### Biaxial strain in the (001) plane as a means of setting the density of SiGeO4 (Cmmm)

For SiGeO4 (Cmmm), the biaxial strain in the (001) plane is sought that yields a density of 5.34 g/cm³, with a tolerance of 0.01 g/cm³. Answers are obtained from PBEsol calculations carried out with VASP. The available runs are restricted to settings of -2.25, -1.5, -0.75 and 0 %.

A first calculation is made at 0 %, giving 5.29 g/cm³. The current value is too low. As stretching a crystal usually lowers its density, the appropriate next setting is -1.5 %, for which the calculation returned 5.40 g/cm³. From a linear estimate through the last two points, the target is expected near -0.68 %. We therefore run at -0.75 %, the closest available setting, and obtain 5.34 g/cm³. With this result inside the tolerance, the search is complete after three runs in total.